Using PBEsol in VASP, we look for the share of Sb replaced by As at which the lattice parameter a of MgAgSb (half-Heusler) comes to 6.34 Å, with a tolerance of 0.01 Å. Our runs are limited to the settings 0, 25, 50, 75 and 100 %.

We begin with a run at 75 %, which gives 6.27 Å.

The result falls short of the target. To find the direction, we need a second run, and at 50 % it gives 6.34 Å. The result falls within the tolerance, so no further run is needed.